Sought: the biaxial strain in the (001) plane at which Hf6TaNbC8 (C2/m) has a volume per atom of 11.45 Å³, within 0.05 Å³. Calculations with r2SCAN in VASP 6.6.1. The available settings are limited to -4.5, -3, -1.5 and 0 %.

Starting at -4.5 %, the result is 11.30 Å³.
The value so far is too low. Since stretching a crystal usually gives it more volume, the next setting is -1.5 %, which gives 11.82 Å³.
The last two runs, joined by a straight line, put the target near -3.6 %. At -3 %, the closest setting available: 11.56 Å³.
The target 11.45 Å³ lies between the results for -4.5 % and -3 %, yet both miss the tolerance. The nearest is -3 %, at 11.56 Å³. Interpolating linearly gives roughly -3.6 %.